## Search for a target shear modulus among crystals of space group P1

Calculations with PET-MAD-S 1.6+D3(BJ) in UPET 0.3.1 are used to find which of 11 crystals of space group P1 has a shear modulus of 13 GPa to within 2 GPa, treating one candidate at a time. The volume per atom of each candidate is known from earlier calculations and is listed below.

| candidate | volume per atom (Å³) |
|---|---|
| HfTiBr5Cl3 | 29.22 |
| ZrHfBr7Cl | 31.65 |
| Zr2Br5Cl3 | 30.59 |
| Y2AlGa2InN6 | 13.60 |
| AlGa6InAs4P4 | 21.84 |
| ScAl3B2N6 | 9.06 |
| Al2Ga8Sb6As3P | 25.66 |
| Mg2Ag4Ge2Te5S3 | 27.19 |
| Zr2Br7Cl | 31.61 |
| AlGa3In2As5P | 23.75 |
| GeSnTeS3 | 27.86 |

In earlier results for crystals of space group P1, the volumes per atom and shear moduli mostly move in opposite directions: a larger volume per atom goes with a lower shear modulus. The search draws on this.

The first crystal taken up is HfTiBr5Cl3, and its shear modulus is found to be 7 GPa.

As the value is too low, a candidate with a smaller volume per atom is selected, namely GeSnTeS3, with 27.86 Å³. Its result is 13 GPa.

With this result inside the tolerance, the search identifies this crystal as the one sought.